## A target band gap among crystals of space group C2

Among 9 crystals of space group C2, the aim is to find a crystal with a band gap of 0.853 eV, within 0.200 eV. Each candidate is calculated in turn, using PBE in VASP. The mean atomic mass of every candidate is already known and is listed in the table below.

<table>
<tr><th>candidate</th><th>mean atomic mass (u)</th></tr>
<tr><td>CsTlBi2O4</td><td>102.41</td></tr>
<tr><td>Al3InB2As4P2</td><td>48.25</td></tr>
<tr><td>ZnAl2P2I2</td><td>62.16</td></tr>
<tr><td>Ga5Sb2As3</td><td>81.69</td></tr>
<tr><td>NaLiB2O4</td><td>14.44</td></tr>
<tr><td>Al3Ga3In2As6N2</td><td>62.33</td></tr>
<tr><td>Zn7Cu3</td><td>64.83</td></tr>
<tr><td>Zr2GeO6</td><td>39.01</td></tr>
<tr><td>Si6Ge5Sn2C3</td><td>50.32</td></tr>
</table>

In earlier results for crystals of space group C2, crystals whose mean atomic mass is higher mostly have a band gap that is smaller, which serves as a guide for the selection. The search starts with Si6Ge5Sn2C3, and the calculation gives 0.000 eV. Since the result lies below the target, a crystal with a lower mean atomic mass is taken next: Zr2GeO6, at 39.01 u, which gives 4.484 eV. Following a straight line through the previous two results, the target should lie at a mean atomic mass near 48.17 u. Of the crystals not yet calculated, Al3InB2As4P2 (48.25 u) is closest, giving 0.737 eV. Since the result lies within the tolerance around the target of 0.853 eV, this crystal is the one sought, and the search is complete.